## The band gap of SrTiO3 (cubic perovskite) as a function of share of Ti replaced by Zr

For SrTiO3 (cubic perovskite), we need the share of Ti replaced by Zr at which its band gap comes to 2.15 eV within 0.06 eV. We find it with PBE+U runs in SIESTA. Structural relaxation was done separately, with PBE. The available settings are 0, 25, 50, 75 and 100 %, and runs are limited to these.

At 75 %, the first result is 2.81 eV. The value is above the target. With only one point, the direction is unclear, so we try 100 % and get 3.22 eV. Linearly, the last two runs point to about 35 %. Running at 25 %, the nearest available, yields 2.30 eV. That moved toward the target without reaching it. Further on, 0 % gives 2.11 eV. This lies within the tolerance of the target, so the search ends after four runs.